We search for the biaxial strain in the (010) plane that brings the mean nearest-neighbour distance of Si3GeO8 (Cmmm) to 1.754 Å, within 0.003 Å, using PBE calculations in the unnamed plane-wave code. The available settings are limited to -3, -1.5, 0, +1.5 and +3 %.

The first run, at 0 %, gives 1.790 Å. The current value is too high, and stretching a crystal usually moves its atoms apart. The search therefore moves to -1.5 %, which yields 1.773 Å. A linear estimate from the last two runs gives about -3.2 %. The closest setting available is -3 %, which yields 1.755 Å. This satisfies the target within tolerance, and the search ends.